The lattice parameter b of Al5Sb4As (Cm) should come to 3.92 Å (tolerance 0.02 Å). The share of Sb replaced by P is varied, and each setting is calculated with AM05 in VASP 6.6.1. The available settings are 0, 37.5, 62.5, 75 and 100 %, and no others can be run.

First run at 37.5 %: 4.16 Å. Since the value is too high and the trend is unknown, a test run follows at 75 %: 4.00 Å. A straight line through the last two runs reaches the target at about 94 %. The nearest available setting is 100 %, which gives 3.91 Å. This meets the target of 3.92 Å. Search ends.